This search targets a minimum direct gap of 0.978 eV, within 0.007 eV, for TiSi2C3 (P3m1). The variable is the biaxial strain in the (0001) plane, and LDA calculations in VASP supply each value. Runs are available at -2.25, -1.5, -0.75 and 0 % and at no other settings.

At -1.5 %, the first calculation yields 1.022 eV. The first value is too high, but the way down is not yet clear. A run at -0.75 % gives 1.067 eV. A linear estimate places the target at about -2.23 %. Taking the nearest available setting, -2.25 %, we obtain 0.982 eV. With this result inside the tolerance, the search concludes.